### Searching among crystals of three elements for a chosen Young's modulus

Which of 13 crystals of three elements has a Young's modulus of 224.74 GPa, within 10.00 GPa? To answer this, the Young's modulus of one candidate after another is calculated with PET-MAD-S 1.6 in UPET.

For each candidate, the volume per atom has been computed before. The following table lists these values.

```
candidate  structure  volume per atom (Å³)
AgAsF4          Cmmm                  15.9
Sc2InN3         Immm                  11.8
Ti2SiSn       Pmn2_1                  17.7
GaIn2S3         Immm                  21.2
Ga2InAs3       I-4m2                  24.6
TiAl6Mo         Cmmm                  15.2
CuIrGe2         Pnnm                  15.8
HgCdSe2          R3m                  29.3
CaCd2As2       P-3m1                  24.2
Zr4Si7Ge          Cm                  17.0
Ge4Sn3Te7       C2/m                  29.2
NbVN2            P-6                  10.5
TiAl4Cu       I4/mmm                  18.4
```

Among crystals of three elements, a larger volume per atom has mostly gone together with a lower Young's modulus in earlier results, and the search uses this as a guide.

Starting with Ga2InAs3, we obtain 87.02 GPa.

As the result falls short of the target, we turn to a crystal with a smaller volume per atom, namely Ti2SiSn (17.7 Å³), which yields 119.79 GPa.

Since the last result is too low, Sc2InN3 is chosen next for its smaller volume per atom of 11.8 Å³. The calculation gives 313.79 GPa.

A straight line through the last two results puts the target at a volume per atom of about 14.5 Å³. Of the crystals left, TiAl6Mo comes nearest (15.2 Å³), and it gives 228.16 GPa.

The result falls within the tolerance, so this crystal is the one sought, found after four runs.